A crystal with a given Debye temperature among crystals of space group Pm-3m

We search 13 crystals of space group Pm-3m for a Debye temperature of 129.04 K, allowing 20.00 K. One candidate at a time is calculated with PET-OMAD-S in UPET 0.3.1. Before the search, the mean nearest-neighbour distance of each candidate is known from previous calculations, as listed below.

| candidate | mean nearest-neighbour distance (Å) |
|---|---|
| Zr3HfCN3 | 2.2829 |
| RbK3I4 | 3.5422 |
| Sr3PbS4 | 2.9779 |
| Sr4TeSe3 | 3.1557 |
| Na4HI3 | 3.1164 |
| Sc4Bi3Sb | 2.9500 |
| NiPt3Si8 | 2.3936 |
| La3ScP4 | 2.9293 |
| TiAl3N4 | 2.0494 |
| CsLi3F4 | 2.5364 |
| Cd8CuPt3 | 2.7000 |
| NaAg3Cl4 | 2.7361 |
| KNa3Br4 | 3.0652 |

Among crystals of space group Pm-3m, a larger mean nearest-neighbour distance mostly goes with a lower Debye temperature, as earlier results show. The search uses this to pick candidates.

For the first candidate, NaAg3Cl4, the result is 181.95 K. The result is too high. With a larger mean nearest-neighbour distance of 2.9500 Å, Sc4Bi3Sb is next and gives 244.52 K. For Sc4Bi3Sb, the result lies further from the target than before. This shows that the mean nearest-neighbour distance does not determine everything. To lower the result, a candidate with a larger mean nearest-neighbour distance is needed. Na4HI3, at 3.1164 Å, gives 185.36 K. Joining the last two results by a straight line gives a mean nearest-neighbour distance of about 3.2748 Å. Among those left, Sr4TeSe3, at 3.1557 Å, is nearest. Its result is 245.52 K. Against the rule of thumb, Sr4TeSe3 moved the value away from the target. The mean nearest-neighbour distance alone does not decide the outcome. The next candidate, RbK3I4, has a larger mean nearest-neighbour distance of 3.5422 Å and gives 117.09 K. That meets the tolerance. The search ends here after five runs.